### Tuning the in-plane stress of Ti6CN5 (C2/m) by biaxial strain in the (001) plane

For Ti6CN5 (C2/m), the biaxial strain in the (001) plane is sought at which the in-plane stress equals 5.98 GPa within 1.00 GPa. All runs use GFN1-xTB in tblite 0.8.0. Of all possible settings, only -3, -1.5, +1.5 and +3 % are covered by calculations.

The search begins at +3 %, with a result of 10.77 GPa. Given that more stretching needs more tensile stress, and that the present result is too high, the search continues with −1.5 %. The value there is −6.30 GPa. The last two runs, joined by a straight line, point to roughly +1.7 %. +1.5 % is the closest setting available and yields 5.73 GPa. The search is complete after three runs, since the result lies within the tolerance.